Searching films with (11-20) faces for a target electron affinity

Among 12 films with (11-20) faces, one with an electron affinity within 0.1 eV of 2.8 eV is sought. Calculations with LDA in CP2K are run for one candidate at a time. These calculations start from structures that had already been relaxed with PBEsol. Earlier calculations give the band gap for every candidate, as listed here.

```
candidate          crystal structure                    film  band gap (eV)
Al4InSb5(11-20)                  R3m                   4.4 Å           1.36
Mg3ZnO4(11-20)                  R-3m                   4.5 Å           0.44
AlGa2SbAs2(11-20)               P3m1                   8.3 Å           0.82
HgGeS(11-20)                       –  9 Å, Ge at the surface           0.44
InBP2(11-20)                     R3m                   3.6 Å           1.14
AlGa3As2P2(11-20)                R3m                   5.9 Å           0.24
GaAlSb2(11-20)                   R3m                   8.7 Å           0.63
AlInSbAs(11-20)                  R3m                   3.9 Å           0.95
ScGaN2(11-20)                   R-3m                   9.3 Å           1.16
YScO3(11-20)                     R3c                   8.3 Å           3.53
SiGe6C(11-20)                   P3m1                   3.8 Å           0.47
ZnS(11-20)                       R3m                   7.6 Å           2.55
```

For films with (11-20) faces, earlier results suggest that the electron affinity is mostly smaller where the band gap is larger. Candidates are chosen with this in mind.

First in line is HgGeS(11-20), with an electron affinity of 4.5 eV.

Too high. The search turns to YScO3(11-20), whose band gap of 3.53 eV is larger, and finds 2.8 eV.

This is the crystal that was looked for, so the search ends here.